Which pressure brings the lattice parameter c of HgS (P3_221) to 9.552 Å, within 0.006 Å, can be answered with r2SCAN+D3(BJ) calculations in VASP 6.6.1, and that is what was done here. Only 0, 0.5, 1, 1.5 and 2 GPa are available as settings for the runs.

The first run, at 1.5 GPa, gives 9.455 Å. At this point the result is too low. We know that pressure usually shortens the lattice parameters, so the search moves to 0.5 GPa, and that run gives 9.516 Å.

A linear estimate from the last two results points to roughly -0.09 GPa. Running at 0 GPa, the nearest setting to that, gives 9.555 Å. This is close enough to the target of 9.552 Å, and the search ends after three runs.

All of the runs mentioned so far are collected below, in the order in which they were made.

| pressure (GPa) | c (Å) |
|---|---|
| 1.5 | 9.455 |
| 0.5 | 9.516 |
| 0 | 9.555 |